### Search among crystals of four elements for a crystal with a given effective electron mass

Calculations with r2SCAN in GPAW were run on one candidate at a time to find which of 11 crystals of four elements had an effective electron mass of 1.4 mₑ, within 0.1 mₑ. All structures used here had been relaxed beforehand with PBEsol. For each candidate, band gap was available from earlier calculations and is shown here.

```
candidate	structure	band gap (eV)
AlGaCu2O4	P-3m1	1.7
RbBa2PCl2	P-6m2	1.6
TiSnPb2O6	R3m	3.0
CaCdC2O6	R-3	4.3
Y3Sc2InN6	P2/m	1.0
Li2BiSbO6	R3	1.5
Rb2TeI3Cl3	R3m	2.0
GaIn5As2P4	P1	0.9
CsRbGe2Cl6	Pm	4.0
Al2GaInN4	I-4	2.6
SrMgFeH6	F-43m	2.1
```

In earlier results for crystals of four elements, a larger effective electron mass was mostly found where the band gap was larger. This trend guided the search.

1. The search began with Al2GaInN4, whose effective electron mass came out as 0.2 mₑ.
2. To bring the value up toward the target, CsRbGe2Cl6 was taken next for its larger band gap of 4.0 eV. The result was 1.4 mₑ.

This crystal met the tolerance, and the search ended with it. In total, two runs were made.